The aim is to find, among 9 crystals of space group I4/mmm, one with a maximum zone-centre phonon frequency without LO shift of 437.0 cm⁻¹ within 20.0 cm⁻¹. Candidates are calculated one after the other with rev-vdW-DF2 in CP2K.

For each candidate, the volume per atom from earlier calculations is given in the table.

| candidate | volume per atom (Å³) |
|---|---|
| WSi2 | 13.665 |
| Cd5Te4Se | 27.786 |
| Ca2SiO4 | 10.813 |
| YSc2N3 | 12.581 |
| Pt2W | 15.610 |
| NiCu2 | 11.438 |
| TaPt2 | 16.222 |
| Hg5Te4Se | 28.277 |
| V2W | 14.067 |

Among crystals of space group I4/mmm, a larger volume per atom has mostly gone with a lower maximum zone-centre phonon frequency without LO shift in earlier results, and the search uses this as a guide. Starting with Ca2SiO4, the result is 745.4 cm⁻¹. The result exceeds the target. The next candidate therefore has a larger volume per atom: TaPt2 (16.222 Å³), which gives 180.9 cm⁻¹. A straight line through the last two results puts the target at a volume per atom of about 13.768 Å³. Of the remaining candidates, WSi2 comes nearest (13.665 Å³) and gives 441.5 cm⁻¹. This crystal meets the target of 437.0 cm⁻¹ within the tolerance, and the search stops.